**The band gap of GaInP2 (P3m1) as a function of the biaxial strain in the (0001) plane**

Using vdW-DF-cx in SIESTA, we seek the biaxial strain in the (0001) plane for which the band gap of GaInP2 (P3m1) comes to 0.757 eV, allowing a tolerance of 0.010 eV. Before these calculations, the structures had been relaxed with r2SCAN. Because the runs could be performed only at -1.5, -0.75, 0, +0.75 and +1.5 %, the search for the wanted value is restricted to these settings.

Starting at −0.75 %, the calculation returns 0.709 eV. The value is too low. Because one run cannot indicate the direction, a second one at −1.5 % is needed, and it gives 0.758 eV. This meets the target of 0.757 eV within the tolerance, and the search stops. Interpolated between the calculated settings, the point giving exactly 0.757 eV lies at about −1.485 %.